### Matching a set bulk modulus within a group of crystals of space group P4/mmm

The search looks among 8 crystals of space group P4/mmm for one with a bulk modulus of 45.0 GPa, within 3.0 GPa. Each candidate is calculated in turn with rev-vdW-DF2 in VASP.

The volume per atom of every candidate is known from earlier calculations. It is listed in the following table.

| candidate | volume per atom (Å³) |
|---|---|
| ScHfN2 | 11.36 |
| Pb2TeSe | 32.12 |
| Cd2TeSe | 25.72 |
| AlAuS2 | 17.49 |
| CdFeO2 | 11.75 |
| Ge2TeSe | 24.73 |
| Sn2TeSe | 29.95 |
| Ge2SeS | 21.20 |

For crystals of space group P4/mmm, earlier results link a larger volume per atom with a lower bulk modulus in most cases. The choice of the next candidate followed this rule.

1. The search begins with ScHfN2, which gives 249.2 GPa.
2. The result is too high. The next crystal, Pb2TeSe, has a larger volume per atom of 32.12 Å³. It yields 45.3 GPa.

This is the crystal that was looked for. No further crystals were checked.